## Screening of crystals of space group P6/mmm that contain platinum for a target lattice parameter c

The question addressed is which of 11 crystals of space group P6/mmm that contain platinum has a lattice parameter c of 4.3838 Å, within 0.0500 Å. The lattice parameter c is calculated one candidate at a time with SevenNet-0 in SevenNet. Known values of the mean atomic mass are available for every candidate, as listed here.

| candidate | mean atomic mass (u) |
|---|---|
| NaPt3B | 123.8 |
| NaPt3C | 124.0 |
| YbPt5 | 191.4 |
| NaAlPt3 | 127.0 |
| LaPt5 | 185.7 |
| SrPt6B2 | 142.2 |
| BaPt5 | 185.5 |
| CaPt6B2 | 136.9 |
| CaPt5 | 169.2 |
| YPt5 | 177.4 |
| YPt6B2 | 142.3 |

The selection is guided by a trend seen in earlier results for crystals of space group P6/mmm that contain platinum: where the mean atomic mass is higher, the lattice parameter c is mostly smaller.

A first calculation was made for NaPt3C, giving 5.5982 Å.

Since the result was too high, CaPt5 was chosen next for its higher mean atomic mass of 169.2 u. A value of 4.4261 Å was obtained.

The result matches the target, 4.3838 Å, and this crystal is accepted. The search is completed after two runs.